### Screening crystals that contain magnesium by minimum direct gap

Among 12 crystals that contain magnesium, we look for a minimum direct gap of 1.46 eV within 0.10 eV, running r2SCAN+rVV10 calculations in VASP 6.6.1 for one candidate at a time. We relax the crystal structures with PBEsol before these calculations. Each candidate comes with a known mean atomic mass, listed below.

| candidate | mean atomic mass (u) |
|---|---|
| MgZnO2 (I4_1/amd) | 30.42 |
| KMgSb (P6_3mc) | 61.72 |
| Mg4CdS5 (I-4m2) | 36.99 |
| MgZn5O6 (C222) | 37.27 |
| SrYbMg4Sb4 (P2/m) | 84.49 |
| MgCuP (Pnma) | 39.61 |
| MgCd2S3 (I-4m2) | 57.55 |
| MgZnSe2 (R-3m) | 61.91 |
| Mg2Sn3SeS4 (Imm2) | 61.20 |
| Mg3Sb2 (P-3m1) | 63.29 |
| MgZn2CdO4 (R3m) | 41.43 |
| Mg2SiGeN4 (P2_1) | 25.67 |

The choice follows a trend from earlier results for crystals that contain magnesium: where the mean atomic mass is higher, the minimum direct gap is mostly smaller. For Mg2Sn3SeS4, the first candidate, we get 0.43 eV. The last value lies below the target, so the next candidate needs a lower mean atomic mass. We choose MgZn2CdO4 (41.43 u), which gives 0.82 eV. To bring the value up, we take MgZnO2, a crystal with a lower mean atomic mass of 30.42 u. The result is 3.84 eV. By linear estimate from the last two results, the target lies near a mean atomic mass of 39.10 u. The closest remaining candidate, MgCuP at 39.61 u, gives 1.20 eV. A linear estimate from the last two results suggests a mean atomic mass of roughly 38.70 u. The closest remaining candidate is MgZn5O6, with 37.27 u, whose calculation yielded 1.51 eV. The result identifies this crystal as the one sought, which completes the search.